PBEsol calculations in GPAW are used to find at which strain along [001] under uniaxial stress the density of ZrHfCN (P2/m) equals 10.27 g/cm³, within 0.01 g/cm³. The accessible settings are limited to -1.5, -1, -0.5 and 0 %, and no intermediate values can be run.

At 0 %, the first run gives 10.18 g/cm³. Physically, stretching a crystal usually lowers its density. The value so far being too low, the next run uses −0.5 % and produces 10.21 g/cm³. Next, a linear estimate through the last two runs gives about −1.50 %, so the run is made at −1.5 %, the nearest available. It gives 10.27 g/cm³. The search is complete, since this value is within the tolerance.